**Finding the thickness of a film with (10-10) faces that gives AlP (wurtzite) the wanted mean nearest-neighbour distance**

At which thickness of a film with (10-10) faces does the mean nearest-neighbour distance of AlP (wurtzite) reach 2.3345 Å, within 0.0020 Å? I ran PBE calculations in Quantum ESPRESSO to find out. The settings we could run are 6.7, 10.1, 13.5 and 16.8 Å. Nothing in between was computed.

Starting at 6.7 Å gives 2.3156 Å. First run: an extreme setting, and the value is too low. There is nothing further out in that direction, so the search moves the other way. 13.5 Å gives 2.3464 Å. The target lies between the results at 6.7 Å and 13.5 Å, so next is 10.1 Å, between them. It gives 2.3349 Å. Good enough. The search ends here, after three runs in total.

A summary of each run follows, listed in the order it was done.

| thickness (Å) | mean nearest-neighbour distance (Å) |
|---|---|
| 6.7 | 2.3156 |
| 13.5 | 2.3464 |
| 10.1 | 2.3349 |